Notes on pressure and the target lattice parameter c of Ni3Cu3Sn2 (R3m)

Question: at which pressure does the lattice parameter c of Ni3Cu3Sn2 (R3m) reach 20.566 Å, within 0.010 Å? Calculations with PBEsol in Quantum ESPRESSO are used to find out. The available settings are 0, 1.5, 3, 4.5 and 6 GPa, and no others can be run.

Starting at 0 GPa, the calculation gives 20.640 Å. Current value too high. As pressure usually shortens the lattice parameters, 3 GPa is the setting to try now. It gives 20.504 Å. Drawing a straight line through the two latest results points to roughly 1.6 GPa. At 1.5 GPa, the nearest setting, the value is 20.571 Å. Target reached, and the search ends after three runs.